# Picking a crystal by its substitution energy from among point defects in crystals that contain nitrogen

Which of 11 point defects in crystals that contain nitrogen has a substitution energy of 2.24 eV, within 0.10 eV? I calculated the substitution energy with PBEsol in VASP 6.6.1, one candidate at a time. Here is the change in volume per atom of each candidate, as found in earlier calculations.

| candidate | crystal structure | defect | change in volume (%) |
|---|---|---|---|
| Al3Ga3PN5 | P3m1 | Zn-doped, cell of 36 atoms | 0.296 |
| AlGa2N3 | I-4m2 | Si-doped, cell of 30 atoms | 0.031 |
| Ga3AlN4 | P-43m | Mg-doped, cell of 32 atoms | 1.314 |
| ZrTiN | Pmn2_1 | C-doped, cell of 24 atoms | 0.712 |
| Zr2HfTiN2 | Amm2 | S-doped, cell of 24 atoms | 3.580 |
| NbN | WC type | V-doped, cell of 36 atoms | −1.058 |
| LiSiNO | Pca2_1 | Ag-doped, cell of 32 atoms | 3.223 |
| Zr4CN3 | P2/m | Se-doped, cell of 32 atoms | 4.243 |
| Sc2AlN3 | P-3m1 | O-doped, cell of 24 atoms | −0.351 |
| Sc2AlInN4 | P2/m | Sn-doped, cell of 32 atoms | 2.032 |
| Si3Ge3N8 | C2 | C-doped, cell of 28 atoms | 1.151 |

For point defects in crystals that contain nitrogen, earlier results show a clear tendency: a larger change in volume per atom mostly comes with a higher substitution energy. I let this guide the choice. First up is V-doped NbN, with a substitution energy of 0.35 eV. The value is too low, so the next candidate has a larger change in volume per atom: Zn-doped Al3Ga3PN5, at 0.296 %, giving 2.12 eV. Drawing a straight line through the last two results, I expect the target near a change in volume per atom of 0.388 %. The closest candidate left is C-doped ZrTiN, at 0.712 %, which gives 2.18 eV. That meets the target of 2.24 eV, so this crystal is the one.